Our target is an effective hole mass of 0.19 mₑ for Ga6SbAs3P2 (Cm), within 0.01 mₑ. We vary the share of Ga replaced by Al and calculate each setting with PBEsol in VASP 6.6.1. At present the workflow accepts just the settings 33.3, 50, 83.3 and 100 %.

We start at 50 % and get 0.22 mₑ. Since the value is too high and one point gives no direction, we make a second run at 33.3 %. It yields 0.19 mₑ. The value is close enough to 0.19 mₑ, so no further runs follow.